Target: a density of 6.49 g/cm³ (tolerance 0.10 g/cm³) among 8 crystals that contain iodine. I run PBE+D3(BJ) in Quantum ESPRESSO on one candidate after another.

The mean atomic mass of each candidate, known before the search:

\begin{tabular}{lrr}
\hline
candidate & structure & mean atomic mass (u) \\
\hline
NaI & P6\_3/mmc & 74.95 \\
BeIBr & Ima2 & 71.94 \\
In4I3Cl & P3m1 & 109.43 \\
AgI & P4/nmm & 117.39 \\
BiI & rock salt & 167.94 \\
RbIO3 & R3m & 52.07 \\
Sn2I3Br & P3m1 & 116.34 \\
HgIF & P-4m2 & 115.50 \\
\hline
\end{tabular}

In earlier results for crystals that contain iodine, mean atomic masses and densities mostly rise together, a higher mean atomic mass with a higher density. That guides which candidate I try.

I start with RbIO3: 4.63 g/cm³.

Since the value is too low, I pick In4I3Cl, whose mean atomic mass is higher at 109.43 u. Result: 4.92 g/cm³.

The result is too low. Next is BiI, with a mean atomic mass of 167.94 u, which is higher. It gives 7.64 g/cm³.

That is above the target. I move to a lower mean atomic mass and take AgI (117.39 u), which gives 6.48 g/cm³.

This is the crystal sought. Search finished after four runs.